On the choice of pressure for a given density of AlB3N4 (Pmm2)

The aim is to find the pressure at which the density of AlB3N4 (Pmm2) reaches 2.437 g/cm³, within 0.006 g/cm³. This is determined by a series of rev-vdW-DF2 calculations in VASP 6.6.1. Calculations are available only at the following settings: 0, 0.5, 1 and 2 GPa.

The first run, at 0 GPa, gives 2.404 g/cm³.
So far the value is too low. It is known that pressure raises the density. The search therefore moves to 0.5 GPa, and the result is 2.441 g/cm³.
This value satisfies the tolerance, and the search therefore ends.